The question is this. Which of 10 crystals that contain magnesium has a band gap of 2.419 eV, within 0.100 eV? The band gap is calculated for one candidate at a time, with MS2 in VASP.

The formation energy of each candidate is known from earlier calculations. The values are listed below.

| candidate | formation energy (eV/atom) |
|---|---|
| CaMg2N2 (P-3m1) | −0.8822 |
| MgHfO3 (P4mm) | −3.0124 |
| MgAl (Fd-3m) | 0.0366 |
| SrMg2N2 (P-3m1) | −0.7780 |
| MgZrO3 (P4mm) | −2.9525 |
| MgTiO3 (P4mm) | −2.8725 |
| Li2MgPb (Heusler) | −0.2750 |
| Mg3SnTe2Se2 (Pmmm) | −0.8367 |
| Mg2AlTl (F-43m) | 0.1075 |
| Li2MgIn (Heusler) | −0.2466 |

We draw on earlier results for crystals that contain magnesium. In these, a higher formation energy usually comes with a smaller band gap. The search is guided accordingly. We begin with Li2MgPb. The result is 0.000 eV. Too low. We move to a lower formation energy and select MgTiO3, with −2.8725 eV/atom. There the value is 3.297 eV. Too high. We move to a higher formation energy and select CaMg2N2, with −0.8822 eV/atom. There the value is 2.410 eV. This crystal meets the requirement, and the search ends.